This entry tracks a search for the share of Sb replaced by P that brings the band gap of Al4SbAs3 (Pmm2) to 0.939 eV, within 0.030 eV, using PBE+D3 calculations in PySCF. The geometries used here come from an earlier relaxation with PBE, not with the method that produced the tabulated values. Bear in mind that we can only look at 0, 33.3, 66.7 and 100 %, since those are the settings for which runs can be done here.

The first run, at 66.7 %, gives 1.417 eV. The result lies above the target. To learn which way to move, a second run was made at 0 %, and it gives 0.949 eV. That meets the target within the tolerance, which ends the search after two runs.